# Matching a target ionisation energy within a set of films that contain scandium

Here the search is over 15 films that contain scandium for an ionisation energy of 3.7 eV, allowing 0.1 eV. The calculations are done one at a time with r2SCAN in VASP. Earlier calculations give the band gap for every candidate, listed below.

```
candidate          crystal structure    film  band gap (eV)
Sc3AlN4(11-20)                  R-3m   4.6 Å          0.282
ScAsO4(110)                 I4_1/amd   4.8 Å          3.994
ScIn2Cu3O6(010)                 C2/m   9.8 Å          0.871
Sc4InN5(010)                    Immm   9.0 Å          1.129
Sc3InN4(100)                  I4/mmm  11.3 Å          1.602
Cs2ScCoBr6(10-10)              P-3m1   6.6 Å          1.083
Sc2TaNbO8(001)                  Immm   3.4 Å          2.570
ScTaO4(001)                     P2_1  15.4 Å          3.666
YScN2(010)                      C2/m  14.9 Å          0.459
Sc2GeTe3Se(010)                 Imm2  14.5 Å          0.469
Sc2InN3(010)                    Immm   9.2 Å          1.589
ScOF(010)                     P2_1/c   7.7 Å          3.147
Sc3AlInN5(010)                  Imm2   9.0 Å          1.336
MgSc2GeO6(010)                P2_1/c   8.0 Å          3.514
YScInN3(110)                    I4mm   4.7 Å          0.933
```

In films that contain scandium, the band gap and ionisation energy have tended to move together in earlier results: a larger band gap mostly means a higher ionisation energy. That guides the search.

Starting with Sc3AlInN5(010), the calculated ionisation energy is 4.1 eV. Too high, so the next choice is YScInN3(110), whose band gap is smaller at 0.933 eV. The result is 3.7 eV. So this is the one, and the search ends after two runs.